Which of the crystals that contain germanium had the wanted mean nearest-neighbour distance

Among 10 crystals that contain germanium, one was sought with a mean nearest-neighbour distance of 3.247 Å, within 0.040 Å. The PBE+D3 calculations, run in CP2K, took one candidate at a time.

The known mean atomic mass of the candidates is shown in the following table.

```
candidate,mean atomic mass (u)
Ge4SeS7 (P3m1),49.5
Ca2InGe (Fmmm),66.9
GaGeSn2 (Cm),94.9
GeSn3S8 (P2/m),57.1
Ge5Pb (C2/m),95.1
Ge2Sn (C2/m),88.0
MgGe2PbN4 (Cm),54.1
Cs2GeSnBrCl5 (Pmmm),71.4
Si2GeO6 (C222),25.0
CsGeI3 (cubic perovskite),117.2
```

Among crystals that contain germanium, a higher mean atomic mass had mostly gone together with a larger mean nearest-neighbour distance in earlier results. The search made use of this.

The calculation for Ge4SeS7, the first candidate, gave 2.449 Å. Since the value was below the target, GaGeSn2 was tried next, with a higher mean atomic mass of 94.9 u. The result was 2.769 Å. The value was too low, pointing to a higher mean atomic mass. The next candidate, CsGeI3 with 117.2 u, gave 3.257 Å. That was close enough to 3.247 Å, so this crystal was the one the search had been looking for. It took three runs.